# Locating a desired band gap among crystals that contain selenium

Among 12 crystals that contain selenium, we searched for one with a band gap of 0.497 eV, within 0.030 eV, calculating the band gap with PBE in the unnamed plane-wave code for one candidate at a time.

The formation energy of each candidate, known from earlier calculations, is listed below.

| candidate | formation energy (eV/atom) |
|---|---|
| Cd3Te2Se (P3m1) | -0.503 |
| Zn3CdTe2SeS (Cm) | -0.550 |
| PtTeSe (P3m1) | -0.375 |
| Mg2ZnCdSe4 (Cm) | -0.949 |
| Pb7SeS6 (C2/m) | -0.557 |
| GaInSe3 (P6_3/mmc) | -0.376 |
| SnPbSe2 (R-3m) | -0.499 |
| Cd5Se4S (Imm2) | -0.633 |
| Hg3Te2Se (P3m1) | -0.173 |
| Zr3HfSe8 (I-42m) | -1.076 |
| Zn3Se2S (Cmcm) | -0.527 |
| TaAu3Se3S (R3m) | -0.354 |

The selection relied on a trend observed earlier for crystals that contain selenium: where the formation energy was higher, the band gap was mostly smaller.

1. The search started with PtTeSe and obtained 0.000 eV.
2. The value lay below the target, and the search moved to a lower formation energy. The candidate Cd5Se4S, with a formation energy of -0.633 eV/atom, gave 0.552 eV.
3. A straight line through the last two results placed the target at a formation energy of about -0.607 eV/atom. Of the remaining candidates, Pb7SeS6 came closest, with -0.557 eV/atom, and gave 0.479 eV.

This crystal was accordingly the one sought, and no further candidates were examined after three runs.